Let's search 11 crystals that contain carbon for one whose minimum direct gap comes to 3.40 eV, within 0.07 eV, calculating one candidate at a time with PBEsol in the unnamed code.

What we have to start with is the mean atomic mass of each one:

```json
[
  {"candidate": "CaC2 (C2/c)", "mean atomic mass (u)": 21},
  {"candidate": "Be2C (Fm-3m)", "mean atomic mass (u)": 10},
  {"candidate": "SiC (P6_422)", "mean atomic mass (u)": 20},
  {"candidate": "SiC (P6_3mc)", "mean atomic mass (u)": 20},
  {"candidate": "LiC (Immm)", "mean atomic mass (u)": 9},
  {"candidate": "Al3BC (P6_3/mmc)", "mean atomic mass (u)": 21},
  {"candidate": "SiC (wurtzite)", "mean atomic mass (u)": 20},
  {"candidate": "MgAl2C2 (P-3m1)", "mean atomic mass (u)": 20},
  {"candidate": "SiC (Pnma)", "mean atomic mass (u)": 20},
  {"candidate": "B4C (Cm)", "mean atomic mass (u)": 11},
  {"candidate": "SiC (zinc blende)", "mean atomic mass (u)": 20}
]
```

We can lean on earlier results here. For crystals that contain carbon, a higher mean atomic mass mostly comes with a smaller minimum direct gap.

The search opens with CaC2, with a minimum direct gap of 2.43 eV. Below the target. Next is B4C, whose mean atomic mass is lower at 11 u, giving 3.01 eV. The result lies below the target. The next candidate therefore has a lower mean atomic mass, namely LiC at 9 u, and gives 3.43 eV. So the search ends at LiC, with 3.43 eV, after three runs.